**Finding a crystal with a given ionisation energy among films that contain selenium**

The task is to find, among 11 films that contain selenium, a crystal whose ionisation energy is 4.66 eV within 0.05 eV. We use PBEsol in VASP and calculate one candidate after the other.

From earlier calculations we already know the mean nearest-neighbour distance of every candidate. Here they are:

| candidate | crystal structure | film | mean nearest-neighbour distance (Å) |
|---|---|---|---|
| Cd4Se3S(10-10) | – | 15 Å, S at the surface | 2.56 |
| Sn2PbTe2Se(11-20) | P3m1 | 4.4 Å | 2.85 |
| HgSe(110) | zinc blende | 8.7 Å | 2.59 |
| ZnSe(10-10) | wurtzite | 6.9 Å | 2.37 |
| CdPbSeS(11-20) | R3m | 6.0 Å | 2.54 |
| BaSe(001) | rock salt | 13.1 Å | 3.23 |
| Pb3TeSe2(001) | Immm | 13.2 Å | 2.93 |
| MgSe(001) | rock salt | 10.9 Å | 2.66 |
| Cd5Te4Se(11-20) | R3m | 6.8 Å | 2.72 |
| PdSeS(010) | Pca2_1 | 11.4 Å | 2.28 |
| ZnCd2SeS2(100) | Imm2 | 6.1 Å | 2.38 |

Earlier results tell us something useful here: among films that contain selenium, the ionisation energy is mostly lower when the mean nearest-neighbour distance is larger. The choice of candidates follows this trend.

Our first run is for BaSe(001), which gives 4.25 eV.

That is too low, so the next candidate should have a smaller mean nearest-neighbour distance: Sn2PbTe2Se(11-20), with 2.85 Å. It gives 4.64 eV.

The result is within the tolerance, and this crystal is the one the search was after.